Our aim is a strain normal to the plane of -1.49 % for Si2Ge (C2/m), within 0.20 %. The setting to vary is the biaxial strain in the (001) plane, and each run is a PW91 calculation in SIESTA 5.4.2. Runs can be done at -3, -1.5, +1.5 and +3 %, but not at any setting in between or beyond.

Our starting point is -3 %, which gives 1.84 %. So far the value is too high. Since a crystal that is stretched in a plane usually gets thinner across it, the next setting to try is -1.5 %, which gives 0.91 %.

From a straight line through the two latest results, the target should be reached at about +2.4 %. Running at +3 %, the nearest option, gives -1.61 %. That meets the target of -1.49 %. The search is complete after three runs.